Searching crystals that contain magnesium for a given effective electron mass

Which of these 11 crystals that contain magnesium reaches an effective electron mass of 0.492 mₑ, within 0.020 mₑ? We find out by running PBEsol in VASP 6.6.1 on one candidate after another. The table lists the band gap of each candidate, as known from earlier calculations.

| candidate | band gap (eV) |
|---|---|
| LaMg2TaN4 (I-4m2) | 0.33 |
| CaYbMg4Bi4 (C2/m) | 0.49 |
| SrMgS2 (R-3m) | 2.41 |
| Mg4CdS5 (I-4m2) | 2.60 |
| Mg3CdF8 (C2/m) | 5.17 |
| Mg8TeSeS6 (Cm) | 1.76 |
| MgZnSn4O10 (Amm2) | 1.33 |
| MgF2 (Pa-3) | 6.85 |
| CaMg7O2F12 (Pm) | 5.02 |
| MgCd4Se4S (Imm2) | 0.83 |
| Mg3Zn4Se4S3 (Imm2) | 1.81 |

Among crystals that contain magnesium, a larger band gap mostly goes with a larger effective electron mass, according to earlier results. That helps us pick the next candidate. First up is Mg4CdS5, with an effective electron mass of 0.245 mₑ. Too low, so we move to a larger band gap and try Mg3CdF8 (5.17 eV), which gives 0.561 mₑ. By a linear estimate, the target should sit at a band gap near 4.61 eV. So we try CaMg7O2F12, whose band gap of 5.02 eV is closest, and obtain 0.481 mₑ. This is the crystal we were looking for, found after three runs.